**Finding the pressure that gives NiAs (NiAs type) a wanted longitudinal speed of sound**

We want to find the pressure at which NiAs (NiAs type) attains a longitudinal speed of sound of 5.01 km/s, to within 0.02 km/s. This is done with a series of calculations using PET-OMAD-S in UPET. Runs can be made at 0, 2, 4 and 8 GPa, but not at values in between or beyond these.

The first run, at 4 GPa, gives 5.20 km/s. Because the value exceeds the target and one point alone does not reveal the trend, we add a run at 8 GPa, which yields 5.42 km/s. From the last two points, a straight line hits the target at about 0.5 GPa. Running at 0 GPa, as close as the settings allow, yields 5.02 km/s. Since this is within the tolerance, no further runs are needed, and the search ends after three runs.